## Finding the share of Sb replaced by Bi that gives GeSb2Te4 (Cm) a target lattice parameter c

The target here is a lattice parameter c of 14.4508 Å for GeSb2Te4 (Cm), accepted within 0.0100 Å. Runs at different values of the share of Sb replaced by Bi are calculated with rev-vdW-DF2 in VASP until one meets it. The set of settings for which runs can be carried out is fixed to 0, 25, 50, 75 and 100 %.

The first run, at 75 %, gives 14.5483 Å. The value is too high. Since one run alone does not tell which direction lowers it, a second run follows at 50 %, giving 14.4953 Å. The last two results define a straight line that reaches the target at about 29 %. Since the closest setting available is 25 %, the next run uses it and gives 14.4557 Å. With this result inside the tolerance, the workflow stops, having used three runs in total.